## Finding the strain along [0001] under uniaxial stress that gives Ga3AlN4 (P3m1) a chosen volume per atom

This example asks at which strain along [0001] under uniaxial stress the volume per atom of Ga3AlN4 (P3m1) equals 11.654 Å³, to within 0.010 Å³. We answer it by calculations in GPAW with PBEsol. Calculations are available only at the following settings: -1, 0, +1 and +2 %.

At 0 %, the first calculation gives 11.515 Å³. The value so far is too low. Since stretching a crystal usually gives it more volume, the next setting should lie on the side this indicates, so we try +1 %. It gives 11.580 Å³.

If we draw a straight line through the last two results, it meets the target near +2.1 %. We run at +2 %, the closest setting available, and obtain 11.647 Å³. With 11.647 Å³ at +2 %, the target of 11.654 Å³ is reached, after three runs in all.